### Finding a crystal with a given minimum direct gap among crystals that contain caesium

This section identifies which of 9 crystals that contain caesium has a minimum direct gap of 2.711 eV, within 0.090 eV. We calculated candidates one by one with GLLB-SC in GPAW 26.7.0. The crystal structures had been relaxed beforehand with r2SCAN. For each candidate, the table gives the known mean atomic mass.

\begin{tabular}{lrr}
\hline
candidate & structure & mean atomic mass (u) \\
\hline
CsF & rock salt & 76 \\
Cs2AgSbCl6 & Fm-3m & 71 \\
Cs2S3 & Cmc2\_1 & 72 \\
Cs2HgO2 & I4/mmm & 100 \\
CsTlBr3 & Fm-3m & 115 \\
Cs2TeI6 & Fm-3m & 128 \\
CsTlCl3 & Fm-3m & 89 \\
CsTlF3 & Fm-3m & 79 \\
Cs2CdPbBr6 & P4/mmm & 106 \\
\hline
\end{tabular}

For crystals that contain caesium, earlier results show that the minimum direct gap is mostly smaller where the mean atomic mass is higher. The search made use of this. For Cs2AgSbCl6, the first candidate, the minimum direct gap is 3.372 eV. To lower the result, we chose CsF, whose mean atomic mass is higher (76 u). This gives 10.703 eV. For CsF, the value went the wrong way. The mean atomic mass alone does not decide the result. To lower the result, we chose Cs2TeI6, whose mean atomic mass is higher (128 u). This gives 2.679 eV. Its value matches 2.711 eV within the tolerance, so this crystal is the one we looked for.